A search over the biaxial strain in the (001) plane for a desired mean nearest-neighbour distance in In4SbAsP2 (P-4m2)

The aim is to determine the biaxial strain in the (001) plane at which the mean nearest-neighbour distance of In4SbAsP2 (P-4m2) reaches 2.627 Å to within 0.001 Å. The question is addressed through calculations with GFN1-xTB in tblite. Runs were possible at -1.5, -0.75, 0, +0.75 and +1.5 % only, and the discussion below is confined to these settings.

A first run is made at −1.5 %, yielding 2.613 Å. At −0.75 %, the calculation gives 2.618 Å. This setting was selected because the preceding value was too low and because stretching a crystal usually moves its atoms apart. The straight line defined by the last two results crosses the target at roughly +0.60 %. The run at +0.75 %, the nearest setting, gives 2.627 Å. With this result, the target of 2.627 Å is met within the tolerance, and the search concludes after three runs.